This section finds the biaxial strain in the (001) plane at which the volume per atom of Ga2InAs3 (I-4m2) comes to 25.020 Å³, within 0.040 Å³, using calculations with PET-OMAD-S in UPET 0.3.1. Calculations are available only at -1.2, 0, +1.2 and +2.4 %.

The calculation at +1.2 %, the first in the series, gives 24.774 Å³.

The value found up to this point is too low. Stretching a crystal usually gives it more volume, so the search moves to +2.4 %, where the result is 25.041 Å³.

This meets the target of 25.020 Å³ within the tolerance, which ends the search.

By interpolation between the runs, the setting for exactly 25.020 Å³ is about +2.31 %.